### Selecting one of the crystals that contain sodium by volume per atom

Among 10 crystals that contain sodium, I searched for one with a volume per atom within 0.5 Å³ of 14.8 Å³, calculating the candidates one at a time with PBE in GPAW 26.7.0. The table below gives the known mean atomic mass of every candidate.

| candidate | mean atomic mass (u) |
|---|---|
| NaGeN (P6_3mc) | 37 |
| NaScTeS (R3m) | 57 |
| Na3IO (Pm-3m) | 42 |
| Na3AgGe2S6 (P1) | 43 |
| Na2BrF (Pmmn) | 36 |
| Na2SrSnO4 (P-6m2) | 40 |
| NaBiO2 (P4mm) | 66 |
| K4Na4SiGe3As8 (C2) | 55 |
| NaAgS (Pnma) | 54 |
| KNaBr3 (R-3c) | 60 |

I relied on a trend seen in earlier results for crystals that contain sodium: where the mean atomic mass is higher, the volume per atom is mostly larger as well.

1. My first calculation was for KNaBr3. The result is 33.3 Å³.
2. The result lies above the target, so the next candidate was NaGeN, with a lower mean atomic mass of 37 u. Its result is 14.6 Å³.

This crystal is the one I was looking for.